## Which of the crystals of space group P4/mmm has the wanted Debye temperature

The Debye temperature is to be 137.79 K, within 7.00 K, for one of 11 crystals of space group P4/mmm. Candidates are calculated singly with PBEsol, using Quantum ESPRESSO.

From earlier calculations, the volumes per atom of the candidates are as follows.

\begin{tabular}{lr}
\hline
candidate & volume per atom (Å³) \\
\hline
LaYS2 & 22.52 \\
CaPbS2 & 24.15 \\
CaPbSe2 & 26.97 \\
KNaF2 & 16.05 \\
SrCa2AsBr3 & 30.50 \\
Sr2ScTaO6 & 13.15 \\
CaPbTe2 & 32.51 \\
La2PSe & 26.93 \\
SrLa & 41.31 \\
ScAlIr2 & 14.70 \\
CuIr & 12.85 \\
\hline
\end{tabular}

We are guided by earlier results for crystals of space group P4/mmm: where the volume per atom is larger, the Debye temperature is mostly lower.

The calculation for CuIr, taken first, gives 320.76 K. Above target, so the next candidate has a larger volume per atom. This is CaPbSe2, at 26.97 Å³, giving 241.80 K. Since the value exceeds the target, we choose a larger volume per atom: CaPbTe2 (32.51 Å³), which gives 199.71 K. The linear estimate for the volume per atom is about 40.66 Å³. The nearest candidate left is SrLa (41.31 Å³), giving 135.58 K. This is the crystal we were looking for, so the search ends here.